Using revPBE in VASP 6.6.1, the volume per atom is varied until the pressure of Mg (diamond) lies within 0.1 GPa of 1.7 GPa. The available settings were limited to 36.878, 38.555, 40.231, 41.908, 43.584 and 46.936 Å³.

At 46.936 Å³, the first run yields −0.9 GPa.

The value so far is too low. Since a smaller volume means a higher pressure, the next setting is 40.231 Å³, which gives 0.4 GPa.

The direction was right, the distance not. At 38.555 Å³, further on, the result is 1.0 GPa.

The last two runs, joined by a straight line, point to about 36.6 Å³. The run is made at 36.878 Å³, the nearest available setting, with a result of 1.6 GPa.

Here the target of 1.7 GPa is met within the tolerance, after four runs in total.